Which of these 14 films that contain gallium reaches an ionisation energy of 5.924 eV (within 0.050 eV)? We check one candidate after another with r2SCAN calculations in VASP. The structures used here come from an earlier relaxation with PBEsol. We start from the band gap of the candidates, which earlier calculations have already provided.

```json
[
  {"candidate": "AlGaIn3P5(010)", "crystal structure": "Imm2", "film": "8.1 Å", "band gap (eV)": 1.4},
  {"candidate": "GaIn4Sb3As2(11-20)", "crystal structure": "R3m", "film": "4.4 Å", "band gap (eV)": 1.4},
  {"candidate": "Ga4InP5(11-20)", "crystal structure": "R3m", "film": "5.9 Å", "band gap (eV)": 0.7},
  {"candidate": "ScGaInN3(11-20)", "crystal structure": "P3m1", "film": "9.5 Å", "band gap (eV)": 0.2},
  {"candidate": "NbGaO4(110)", "crystal structure": "C2/m", "film": "10.8 Å", "band gap (eV)": 3.8},
  {"candidate": "Ga2In2SbAs3(11-20)", "crystal structure": "R3m", "film": "10.6 Å", "band gap (eV)": 1.0},
  {"candidate": "GaAlN2(11-20)", "crystal structure": "–", "film": "8 Å, Ga at the surface", "band gap (eV)": 2.6},
  {"candidate": "GaIn2As3(010)", "crystal structure": "Cc", "film": "19.0 Å", "band gap (eV)": 0.8},
  {"candidate": "GaCuTe2(110)", "crystal structure": "I-42d", "film": "8.5 Å", "band gap (eV)": 1.0},
  {"candidate": "Al4GaSb4P(11-20)", "crystal structure": "R3m", "film": "8.5 Å", "band gap (eV)": 1.0},
  {"candidate": "GaBi(110)", "crystal structure": "zinc blende", "film": "9.0 Å", "band gap (eV)": 0.2},
  {"candidate": "GaInSbN(11-20)", "crystal structure": "P3m1", "film": "3.9 Å", "band gap (eV)": 1.7},
  {"candidate": "Al2GaInN4(010)", "crystal structure": "–", "film": "12 Å, Ga at the surface", "band gap (eV)": 1.7},
  {"candidate": "Ga3In3SbAs5(100)", "crystal structure": "–", "film": "12 Å, Sb at the surface", "band gap (eV)": 1.3}
]
```

To choose among the candidates, we lean on earlier results for films that contain gallium. In those, a larger band gap mostly came with a higher ionisation energy.

The first candidate, GaIn4Sb3As2(11-20), gives 5.105 eV. To bring the value up, we choose a crystal with a larger band gap, namely GaAlN2(11-20) (2.6 eV). The result is 5.932 eV. This crystal meets the target of 5.924 eV within the tolerance, and the search ends.